Calculations with GLLB-SC in GPAW, one candidate at a time, are used to find which of 8 crystals that contain sulfur has an effective hole mass of 0.513 mₑ, within 0.010 mₑ. The crystal structures used here had been relaxed beforehand with r2SCAN.

The table below lists the band gap for each candidate, taken from earlier calculations.

| candidate | structure | band gap (eV) |
|---|---|---|
| Cd6Te4SeS | P3 | 1.04 |
| AgGaS2 | I-42d | 2.30 |
| Ge2TeS | Cm | 0.67 |
| GaAgSeS | I2_12_12_1 | 1.76 |
| MgCd5SeS5 | Cm | 2.54 |
| ZnCd5S6 | Cm | 2.40 |
| BeS | P4_2/mnm | 5.34 |
| Sn4Se3S5 | R3m | 1.48 |

Among crystals that contain sulfur, a larger band gap mostly goes with a larger effective hole mass, according to earlier results. This helps us choose the next candidate.

For the first candidate, BeS, we obtain an effective hole mass of 0.692 mₑ. The result is above the target. The next candidate should have a smaller band gap, so we take MgCd5SeS5 (2.54 eV) and obtain 0.557 mₑ. The linear estimate from the last two results is a band gap of about 1.63 eV. We take GaAgSeS, whose band gap of 1.76 eV is nearest, and obtain 0.424 mₑ. A straight line through the last two results puts the target at a band gap of about 2.28 eV. Of the remaining crystals, AgGaS2 comes nearest (2.30 eV), and it gives 0.547 mₑ. Let us take stock. The rule behind the search, applied to the results we have, says the wanted crystal should have a band gap from 1.76 eV to 2.30 eV. Checking the untried candidates shows that none has a value there. The search therefore finishes without a match, and the closest result is still AgGaS2's, at 0.547 mₑ.